To identify a crystal with an elastic constant C44 of 38 GPa (tolerance 2 GPa) among 12 crystals of three elements, candidates were calculated sequentially with SevenNet-l3i5 in SevenNet. Values of volume per atom for each candidate, from earlier calculations, are listed below.

```
candidate,volume per atom (Å³)
TaGaC2 (P6_3mc),13.25
Ni3Sn2Sb (P6/mmm),17.91
MgZnSe2 (R3m),25.36
Cs2RbI3 (I4/mmm),57.94
Hf2VRe3 (P6_3/mmc),17.17
Y2GaN3 (P3m1),16.27
ZnSiO3 (R3c),8.73
Ti3CoSi8 (Pm-3m),16.44
MgZnO2 (R3m),12.33
LiTi2O3 (P-3m1),9.49
PtIrSi (half-Heusler),15.43
LaIrGe (I4_1md),23.16
```

Earlier results for crystals of three elements show that those with a larger volume per atom mostly have a lower elastic constant C44. This guides the choice of candidates.

1. For Ti3CoSi8, the first candidate, the calculated elastic constant C44 is 6 GPa.
2. Below target. Next is ZnSiO3, with a smaller volume per atom (8.73 Å³). Result: 107 GPa.
3. Fitting a straight line to the last two points, the target corresponds to a volume per atom near 14.00 Å³. TaGaC2, at 13.25 Å³, is the nearest candidate left and yields 61 GPa.
4. A straight line through the last two results puts the target at a volume per atom of about 15.51 Å³. Of the remaining candidates, PtIrSi comes nearest (15.43 Å³), and it gives 46 GPa.
5. Too high. Moving to a larger volume per atom, the next run is Y2GaN3 (volume per atom 16.27 Å³), with a result of 39 GPa.

The result matches the target, which identifies this crystal as the one sought and ends the search.